# Finding the number of layers that gives MoSe2 (R3m) the wanted band gap

Task: find the number of layers at which the band gap of MoSe2 (R3m) reaches 0.935 eV, within 0.040 eV. We answer this with PBE+D3(BJ) calculations in VASP. Only the settings 1, 2, 3 and 4 layers can be used for the runs.

We start at 4 layers. The result is 0.820 eV.

Our first run took an end setting. The value came out too low. So we can only move in one direction. We try 3 layers and get 0.917 eV.

The result is within the tolerance. The search is done.